The band gap across crystals of space group F-43m and how to hit a target

This section looks for a crystal among 8 crystals of space group F-43m whose band gap is 5.984 eV, give or take 0.100 eV. Candidates are calculated one by one with r2SCANh in VASP. The structures used here come from a prior relaxation with PBE. The candidates and their known mean atomic mass are as follows.

| candidate | mean atomic mass (u) |
|---|---|
| SrNbCrSnO6 | 44.72 |
| NaTiTlF6 | 43.25 |
| ZnSO4 | 26.91 |
| RbNaTiF6 | 30.03 |
| KNaTiF6 | 24.88 |
| SrNbCrPbO6 | 53.57 |
| MgZnAl4O8 | 23.26 |
| HgSO4 | 49.44 |

Earlier results for crystals of space group F-43m show that those with a higher mean atomic mass mostly have a smaller band gap, which helps guide the choice here. We begin with HgSO4, whose band gap comes out as 3.003 eV. The last result is too low, which points to a crystal with a lower mean atomic mass. For ZnSO4, with 26.91 u, we get 5.920 eV. This crystal fits the target of 5.984 eV, which ends the search.